A search of crystals that contain aluminium for a given minimum direct gap

The search covers 15 crystals that contain aluminium for a minimum direct gap of 2.6 eV ± 0.2 eV. Each candidate is calculated separately with PBE in ABINIT.

Each candidate's mean atomic mass is known in advance:

| candidate | structure | mean atomic mass (u) |
|---|---|---|
| GaAlN2 | R-3m | 31 |
| VAlO4 | I-4m2 | 24 |
| Al6SbAs2P3 | P3m1 | 44 |
| MgZnAl4O8 | F-43m | 23 |
| InAlSb2 | P-4m2 | 96 |
| AlGaInAs3 | Imm2 | 73 |
| ScAl2GaN4 | Cm | 28 |
| AlAgS2 | I-42d | 50 |
| ScAlInN3 | P3m1 | 38 |
| AlGa2P3 | P3m1 | 43 |
| Al5C3N | P6_3/mmc | 21 |
| Y2AlBN4 | Cm | 34 |
| AlBiO3 | cubic perovskite | 57 |
| Al3InP4 | R3m | 40 |
| YScAl2O6 | R32 | 28 |

Among crystals that contain aluminium, a higher mean atomic mass has mostly gone with a smaller minimum direct gap in earlier results. The search uses this to choose candidates. The search starts with YScAl2O6: minimum direct gap is 4.1 eV. AlAgS2 follows, chosen for its higher mean atomic mass of 50 u. Result: 1.9 eV. From a straight line through the last two points, the target lies at a mean atomic mass of roughly 43 u. AlGa2P3, with 43 u, comes closest and gives 1.8 eV. The result for AlGa2P3 moved away from the target, against the rule of thumb. Mean atomic mass is not the only factor. GaAlN2 follows, chosen for its lower mean atomic mass of 31 u. Result: 2.6 eV. The target is met within the tolerance, and this crystal ends the search.